Aim of these runs: find the pressure at which the change in volume per atom of Si5SnC6 (C2) comes to -5.038 % within 0.400 %. Method: r2SCAN, program: VASP 6.6.1. The settings available to me are 5, 10, 15 and 20 GPa, and no others.

Run 1, at 20 GPa, gives -7.826 %.
With the first run at an end of the range and its value too low, only settings on one side remain. I tried 10 GPa and got -4.293 %.
The results at 10 GPa and 20 GPa bracket the target. I try 15 GPa, in between, and get -6.137 %.
No setting reaches -5.038 % within the tolerance. The neighbouring settings 10 GPa and 15 GPa give results on either side of it, but neither is close enough. The closest is 10 GPa, at -4.293 %. A straight line between the two results reaches -5.038 % at about 12.0 GPa.